For NbCuO3 (R-3c), the question is which strain along [1-100] under uniaxial stress gives a band gap of 0.34 eV, with a tolerance of 0.01 eV. The runs use PBE in CP2K 2026.2. The geometries come from an earlier relaxation with LDA. Calculations are available only at -3.6, -2.4, -1.2 and 0 %.

The first run, at -2.4 %, gives 0.26 eV. That is too low. To find out which way the value moves, a second run is made at -1.2 %, and it gives 0.28 eV. The value came closer but not close enough, so the search continues further, at 0 %. It gives 0.33 eV. That is close enough to the target of 0.34 eV, and the search stops here.